Setting the volume per atom of AlGa7As5P3 (Pm) by varying the share of P replaced by Sb

We ask at which share of P replaced by Sb the volume per atom of AlGa7As5P3 (Pm) reaches 23.874 Å³, within 0.200 Å³. We answer this with PBEsol calculations in VASP. Calculations are available only at 0, 33.3, 66.7 and 100 %.

At 100 %, the first calculation yields 24.825 Å³. A value that is too high results from the first, extreme setting. Only the settings on one side stay in play. 66.7 % follows and gives 23.776 Å³. The target, 23.874 Å³, is thus met within the tolerance. In total the search took two runs. The exact value 23.874 Å³ corresponds to roughly 69.8 %, by interpolation between the runs.